Crystals of space group Pmn2_1 screened for a target formation energy

One candidate at a time, PBE calculations in the unnamed code are used to find which of 14 crystals of space group Pmn2_1 reaches a formation energy of −0.53 eV/atom, to within 0.10 eV/atom. Values of mean nearest-neighbour distance for the candidates are known from earlier calculations and are given in the following table.

```
candidate   mean nearest-neighbour distance (Å)
SrTi2PbO6                                2.1097
MgCoAgSb                                 2.7011
TiWO4                                    1.9513
InCoAgSb                                 2.6324
GaAlP2                                   2.3826
ZnSiO3                                   1.6686
HfTiNi2Sn2                               2.5770
WBiP                                     2.5652
CoAgGe2                                  2.4486
OsBiP                                    2.4714
CoAgSi2                                  2.3483
TiNiGe2                                  2.4726
CoAgSn2                                  2.6520
HfWO5                                    1.8987
```

In earlier results for crystals of space group Pmn2_1, the formation energy is mostly higher where the mean nearest-neighbour distance is larger. This was taken as a guide for the search among crystals of space group Pmn2_1.

First run, HfWO5: formation energy −2.61 eV/atom.

Since the result is too low, TiNiGe2 follows, its mean nearest-neighbour distance being larger at 2.4726 Å. It gives −0.32 eV/atom.

A straight line through the last two results puts the target at a mean nearest-neighbour distance of about 2.4200 Å. Of those left, CoAgGe2 comes nearest (2.4486 Å) and gives 0.08 eV/atom.

CoAgGe2 does not follow the rule of thumb: its result moved away from the target. Factors besides the mean nearest-neighbour distance matter. Search continued. Since the result is too high, GaAlP2 follows, its mean nearest-neighbour distance being smaller at 2.3826 Å. It gives −0.53 eV/atom.

This result meets the target of −0.53 eV/atom, so the crystal sought has been found, after four runs.